Goal: find the biaxial strain in the (11-20) plane that gives Ni4Si3Ge (R3) a density of 7.012 g/cm³, to within 0.005 g/cm³. Each run is a MACE-MPA-0 calculation in MACE. We can only run the calculations at -1.5, -1, -0.5 and 0 %.

At 0 %, the first run gives 6.976 g/cm³.

Because stretching a crystal usually lowers its density, a result that is too low calls for a move toward -0.5 %. That run gives 7.011 g/cm³.

That is close enough to 7.012 g/cm³. The search stops after two runs.